We sought the share of Br replaced by Cl at which the lattice parameter a of LiBr (rock salt) reached 5.25 Å to within 0.02 Å, using PBEsol calculations in VASP 6.6.1. The available runs covered 0, 25, 50, 75 and 100 % and no other settings.

We started at 75 %, which gave 5.16 Å. As the value was too low and the direction unclear, we made a second run at 50 %. The result was 5.25 Å. This met the target of 5.25 Å within the tolerance after two runs in total.